Which of these 10 crystals that contain sodium has a minimum direct gap of 7.2 eV, to within 0.3 eV? We find out by calculating candidates one after another with HSE06@PBE in GPAW 26.7.0. The geometries were taken as relaxed with r2SCAN, a different method from the one used for these results. The mean atomic mass of each candidate is already known and is listed below.

```
candidate            structure  mean atomic mass (u)
NaZr2BiO6                   R3                 51.04
NaCdCl3       cubic perovskite                 48.35
NaNbO3        cubic perovskite                 32.78
Na3NbS4                  I-43m                 36.26
NaYS2                     R-3m                 44.00
Na4Ag4Te2SeS              I4mm                 74.14
Na5AgTe3                 P-62m                 67.29
NaMgF3        cubic perovskite                 20.86
K2NaAlF6                 Fm-3m                 24.22
NaHO                    P2_1/m                 13.33
```

For crystals that contain sodium, earlier results point to a trend: as the mean atomic mass goes up, the minimum direct gap mostly goes down. So a higher mean atomic mass suggests a smaller minimum direct gap, and we pick accordingly.

1. Our first run is on NaCdCl3, which gives 4.0 eV.
2. We fell short, so the next pick has a lower mean atomic mass. That is K2NaAlF6, with 24.22 u, giving 9.5 eV.
3. From the last two runs, a linear estimate suggests a mean atomic mass near 34.31 u. NaNbO3 is closest among the rest at 32.78 u, and it comes out at 4.3 eV.

Closing note on this search. The results so far, read together with the guiding rule, put the mean atomic mass of the wanted crystal between 24.22 u and 32.78 u. Among the candidates not yet tried, none has a mean atomic mass in that range. Nearest so far: 9.5 eV, for K2NaAlF6.